The aim of this series of runs is to find the strain along [100] under uniaxial stress at which the density of Ta2O5 (Cmmm) reaches 7.50 g/cm³, within 0.01 g/cm³. Each run is a PBE calculation in VASP. Runs can be carried out at -3, -1.5, 0, +1.5 and +3 % and at no other settings.

Starting at +3 %, the value obtained is 7.31 g/cm³. The value so far was too low, and since stretching a crystal usually lowers its density, the search moved to +1.5 %, which gave 7.36 g/cm³. From a straight line through the previous two points, the target should lie at about −2.7 %. The run at −3 %, the closest setting available, returns 7.50 g/cm³. This meets the target of 7.50 g/cm³ within the tolerance, and the search stopped after three runs in total.

For reference, the following table gives each of these runs in the sequence in which they were performed.

```
strain (%)  density (g/cm³)
3                      7.31
1.5                    7.36
−3                     7.50
```